The aim was to find the biaxial strain in the (001) plane at which the density of GeSn (zinc blende) reached 5.66 g/cm³ within 0.02 g/cm³. This was determined from r2SCAN calculations in GPAW 26.7.0. The grid of settings comprised -3, -1.5, 0, +1.5 and +3 % only.

The search began at 0 %, where the value was 5.55 g/cm³. The run so far had given a value that was too low. The next setting, -1.5 %, was taken on the side indicated because stretching a crystal usually lowers its density. It yielded 5.65 g/cm³. The search was thus concluded at -1.5 %, with a value of 5.65 g/cm³ after two runs.